**Reaching a target electron affinity for CdS (NiAs type) by adjusting the thickness of a film with (11-20) faces**

Our task concerns CdS (NiAs type). We look for the thickness of a film with (11-20) faces at which its electron affinity is 4.5 eV, within 0.1 eV. The calculations use PBE and run in CP2K 2026.2. Keep in mind that only a few settings are available. They are 3.8, 7.6, 11.5 and 15.3 Å.

The first run is at 7.6 Å. It gives 4.7 eV. The result is above the target. We do not yet know the direction to move. We try 11.5 Å and get 4.8 eV. The result moved in the wrong direction. The next run is on the other side, at 3.8 Å. It gives 4.5 eV. We have hit the target within the tolerance. The search is over.

Let us gather all the runs in one place. The table below shows them in the order they were made.

| thickness (Å) | electron affinity (eV) |
|---|---|
| 7.6 | 4.7 |
| 11.5 | 4.8 |
| 3.8 | 4.5 |